On the strain along [1-100] under uniaxial stress required for a given uniaxial stress of HfAl (WC type)

Calculations with PBEsol, performed in VASP 6.6.1, are used to determine the strain along [1-100] under uniaxial stress at which HfAl (WC type) attains a uniaxial stress of −0.471 GPa, to within 0.100 GPa. The set of settings at which calculations were possible is limited to -2, -1, +1 and +2 %.

A first run is made at −2 %, giving −0.866 GPa. The value obtained so far is too low. Since more stretching needs more tensile stress, the next run uses +1 %, which gives 0.671 GPa.

A straight line through the last two results reaches the target at about −1.2 %. The nearest available setting is −1 %, which gives −0.438 GPa. Since this agrees with the target of −0.471 GPa to within the tolerance, the search concludes after three runs.